This section determines which pressure brings the lattice parameter c of Al5Cu (Pmmn) to 4.6864 Å within 0.0030 Å, using EAM in LAMMPS. Calculations are available only at 0, 1.5, 3 and 4.5 GPa.

At 4.5 GPa, the starting point, the value is 4.6496 Å. It is known that pressure usually shortens the lattice parameters. Given a result that is too low, the search continued with 1.5 GPa, which gave 4.6877 Å.

The run at 1.5 GPa gives 4.6877 Å, which meets the target of 4.6864 Å. The search took two runs. Interpolation between the runs places the exact value of 4.6864 Å at about 1.60 GPa.